**LiAlSi (half-Heusler): the pressure required for a given volume per atom**

The pressure at which the volume per atom of LiAlSi (half-Heusler) reaches 15.98 Å³, within 0.09 Å³, was determined by calculations with LDA in ABINIT 10.8.3. Calculations are restricted to the settings 0, 2.5, 5, 7.5 and 10 GPa, and no others can be run.

At 7.5 GPa, the first run gave 15.12 Å³.

The run so far gave a value that is too low, and pressure lowers the volume per atom. This points towards 5 GPa, which was run next and gave 15.54 Å³.

A linear estimate from the last two runs puts the target at about 2.4 GPa, so the nearest setting available, 2.5 GPa, was used next. It gave 16.01 Å³.

With this result the target of 15.98 Å³ is reached within the tolerance, and the search was ended after three runs.